The aim was a mean nearest-neighbour distance of 2.463 Å for W2TeS3 (Imm2), with a tolerance of 0.001 Å, reached by varying the biaxial strain in the (010) plane. All runs were done in VASP at the PBE+D3(BJ) level. Runs were available for -0.8, 0, +0.8 and +1.6 %, and only for these.

The first run, at 0 %, gave 2.458 Å. +1.6 % was run next and gave 2.468 Å. It lay on the side indicated by physics, since stretching a crystal usually moves its atoms apart and the value so far had been too low. From the last two runs, a linear estimate placed the target near +0.80 %. Since +0.8 % was the closest available setting, it was used, giving 2.463 Å. This was within the tolerance, and the search ended after three runs.